The target is a volume per atom of 11.742 Å³ for Hf3CN2 (C2/m), with a tolerance of 0.030 Å³. The biaxial strain in the (001) plane is varied, and each setting is calculated with PET-MAD-S 1.6 in UPET 0.3.1. Only the values -3, -2, -1 and 0 % can be sampled in the calculations.

The starting point is 0 %. It gives 11.938 Å³. The last value was too high. It is known that stretching a crystal usually gives it more volume. This points to -2 % as the next setting. The run gave 11.567 Å³. A linear estimate from the last two runs puts the target near -1.1 %. The closest setting is -1 %. It gives 11.748 Å³. The value is within the tolerance. No further runs are needed. The search took three runs.

All runs described above are listed below in the order they were made.

| strain (%) | volume per atom (Å³) |
|---|---|
| 0 | 11.938 |
| -2 | 11.567 |
| -1 | 11.748 |